Target: a mean nearest-neighbour distance of 2.1832 Å for Hf4NbCrN6 (P-3m1), within 0.0005 Å. The strain along [0001] under uniaxial stress is varied in PBEsol runs with VASP. Calculations can be done at -1.2, 0, +1.2 and +2.4 % and at no other settings.

Starting at +1.2 % gives 2.1866 Å. The value so far is too high. Since stretching a crystal usually moves its atoms apart, the next run uses -1.2 %, which gives 2.1801 Å.

A straight line through the last two runs reaches the target at about -0.1 %. The nearest available setting, 0 %, gives 2.1832 Å. The target, 2.1832 Å, is reached within tolerance, so the search ends here after three runs.